We search 16 crystals of space group P4/mmm for a density of 4.49 g/cm³, within 0.60 g/cm³. Each candidate needs its own calculation. These use rev-vdW-DF2 in CP2K. The table below lists the candidates with their known mean atomic mass.

| candidate | mean atomic mass (u) |
|---|---|
| ZrHf3N4 | 85.3 |
| Zn3SnTe4 | 103.2 |
| HfTaB2 | 95.3 |
| Pt3Ir | 194.4 |
| HfTaGe2 | 126.2 |
| K2PdBr4 | 72.0 |
| LaSnPb2 | 168.0 |
| ZrNbCN | 52.5 |
| Ta2PtW | 185.2 |
| LaSn2Pb | 145.9 |
| YScN2 | 40.5 |
| Sr2TiNbO6 | 41.2 |
| ReWO6 | 58.3 |
| PtRh | 149.0 |
| Hf3TaN4 | 96.6 |
| NaLiCl2 | 25.2 |

Earlier results for crystals of space group P4/mmm show a trend. Those with a higher mean atomic mass mostly have a higher density. We use this to choose the next candidate. The first candidate is ReWO6. Its density comes out as 7.18 g/cm³. Too high. We move to a lower mean atomic mass and choose NaLiCl2 (25.2 u). The result is 2.09 g/cm³. A straight line through the last two results puts the target at a mean atomic mass of about 40.8 u. Of the remaining candidates, YScN2 comes nearest, with 40.5 u. It gives 5.13 g/cm³. Look at the range of mean atomic mass that the search points to. It runs from 25.2 u to 40.5 u. This range follows from the results so far and from the rule that guided the search. None of the remaining candidates lies in it. Of all crystals tried in the three runs, YScN2 came nearest, at 5.13 g/cm³. So the search ends without finding the wanted crystal.